We want to know at which pressure the lattice parameter b of KZr2BiO6 (Pmm2) comes to 8.2407 Å, allowing a deviation of 0.0090 Å. Calculations with PBE in VASP 6.6.1 give the answer. Calculations are available at 0, 2.5, 5 and 10 GPa and at no other settings.

We start at 0 GPa. This gives 8.4146 Å.

To correct a value that is too high, we use the fact that pressure usually shortens the lattice parameters. This leads to 2.5 GPa, and the run gives 8.3694 Å.

A straight line through the last two runs reaches the target at about 9.6 GPa. The nearest available setting is 10 GPa, which gives 8.2421 Å.

This is within the tolerance, so the search ends after three runs.